At what strain along [0001] under uniaxial stress does the band gap of ZnS (P6_3mc) reach 2.062 eV, to within 0.008 eV? This is answered with a series of PBEsol calculations in GPAW. Only the settings -1, 0, +1 and +2 % are available for runs in this workflow.

At 0 %, the initial run yields 2.117 eV. The value is above the target. With only one point, the direction is not yet known, so the next run is at +1 %, giving 2.061 eV. The result is close enough to 2.062 eV, and the search stops here after two runs. An interpolation between the runs puts the exact target of 2.062 eV at roughly +0.98 %.